The aim was to find, among 12 films with (110) faces that contain fluorine, a crystal with an ionisation energy of 8.4 eV within 0.1 eV. Calculations used PBEsol in Quantum ESPRESSO 7.5, one candidate after another. Earlier calculations provide the band gap for all candidates. The table lists them.

```
candidate      crystal structure                     film  band gap (eV)
CsRbNiF6(110)              F-43m                    9.2 Å            1.5
CsF(110)               rock salt                    8.4 Å            4.5
Sn2IF3(110)                 Cmcm                    8.1 Å            2.7
CsKSiF6(110)               F-43m                    6.1 Å            6.6
SrPbF4(110)                    –   8 Å, Pb at the surface            4.4
LiVF4(110)                I4_1/a                    6.9 Å            0.7
RbNaF2(110)               P4/mmm                   13.2 Å            4.6
K2SiF6(110)                Fm-3m                    8.6 Å            6.9
Mg3BrF5(110)                   –  10 Å, Br at the surface            1.1
BaZnF4(110)               Cmc2_1                    8.0 Å            4.5
LiF(110)               rock salt                    9.9 Å            6.2
CsBrF(110)                I4/mmm                    9.1 Å            2.6
```

Earlier results for films with (110) faces that contain fluorine show that those with a larger band gap mostly have a higher ionisation energy. We used this to guide the choice.

The first calculation, for RbNaF2(110), gives 5.6 eV.

The value is too low. The next candidate, K2SiF6(110), has a larger band gap of 6.9 eV and gives 8.3 eV.

This crystal meets the target of 8.4 eV, and the search ends.